Which of 11 crystals of space group I-4m2 that contain phosphorus has a formation energy of -0.2064 eV/atom, within 0.0300 eV/atom? The formation energy is calculated with PBEsol in VASP, one candidate at a time.

From earlier calculations, the volume per atom of every candidate is already known.

| candidate | volume per atom (Å³) |
|---|---|
| B7P2N5 | 7.326 |
| InB2AsP2 | 16.134 |
| AlB2PN2 | 9.301 |
| AlIn2SbP2 | 26.213 |
| Al2BAsP2 | 17.977 |
| CaNiAgP2 | 15.947 |
| CaNiAuP2 | 16.071 |
| AlB2AsP2 | 14.984 |
| GeP2Te4 | 25.415 |
| Ga3In2As4P | 24.286 |
| CaNiCuP2 | 14.347 |

Within crystals of space group I-4m2 that contain phosphorus, volume per atom and formation energy mostly rise together in earlier results, with a larger volume per atom giving a higher formation energy. This guides which candidate comes next. First up is CaNiCuP2, with a result of -0.7896 eV/atom. That lies below the target. Choosing a larger volume per atom leads to GeP2Te4, at 25.415 Å³, which gives 0.1603 eV/atom. That is too high, so a crystal with a smaller volume per atom comes next: Al2BAsP2, with 17.977 Å³. It gives -0.2190 eV/atom. That meets the target: Al2BAsP2, with -0.2190 eV/atom, found in three runs.